To find the strain along [010] under uniaxial stress that gives Ba2SI2 (Ibam) a transverse strain of −1.114 % (within 0.100 %), I ran a series of PET-MAD-S 1.6 calculations in UPET 0.3.1. Runs can be set up at -3, -1.5, +1.5 and +3 %, but not at any setting other than these.

The first run, at +1.5 %, gives −0.526 %.

The value so far is too high. Since a crystal that is stretched in one direction usually shrinks across it, the next setting to try is +3 %, which gives −1.059 %.

That falls within the tolerance around the target, which ends the search.